### Finding which of the crystals that contain indium reach a wanted density of states near the Fermi level

Among 10 crystals that contain indium, a crystal with a density of states near the Fermi level of 0.36 states/eV per atom is sought, with a tolerance of 0.01 states/eV per atom. Each candidate is calculated in turn, using r2SCAN in VASP. The mean nearest-neighbour distance of each candidate is known from earlier calculations. The following table lists these values.

| candidate | mean nearest-neighbour distance (Å) |
|---|---|
| BaIn3 (Cu3Au type) | 3.5322 |
| Li2InPb (P6_3/mmc) | 2.8833 |
| AlInAsN (Pmm2) | 2.1436 |
| AlGaInAs3 (I4mm) | 2.5321 |
| In3Sn (I4/mmm) | 3.3053 |
| AlInPt (half-Heusler) | 2.6754 |
| InAg6Sn (P4/mmm) | 2.9453 |
| InNiCuPd (Pmmm) | 2.6622 |
| GaInBi2 (R-3m) | 3.0067 |
| La2MgInAg4 (P4/mmm) | 3.1162 |

Within crystals that contain indium, earlier results show a trend. Those whose mean nearest-neighbour distance is larger mostly have a density of states near the Fermi level that is higher. This trend guides which candidate is taken next.

The first calculation is for AlGaInAs3. It yields a density of states near the Fermi level of 0.30 states/eV per atom. A result that is too low calls for a larger mean nearest-neighbour distance. The candidate AlInPt has 2.6754 Å. It yields 0.37 states/eV per atom. This crystal is therefore the one that was sought.